The goal is the strain along [0001] under uniaxial stress at which HfSiC2 (R3m) has an elastic constant C33 of 367.56 GPa, to within 1.00 GPa. Runs use PBEsol in Quantum ESPRESSO 7.5. The calculations can be run at -2, -1, +1 and +2 % and at no other settings.

A first run at -2 % yields 378.84 GPa. -1 % is tried next and gives 377.82 GPa. It was the only direction left, because the first run used an extreme setting and its value was too high. Not far enough yet. Going further, to +2 %, gives 357.91 GPa. A straight line through the two latest runs hits the target near +0.5 %, so the next run is at +1 %. It gives 367.28 GPa. The result lies within the tolerance, and the search ends after four runs.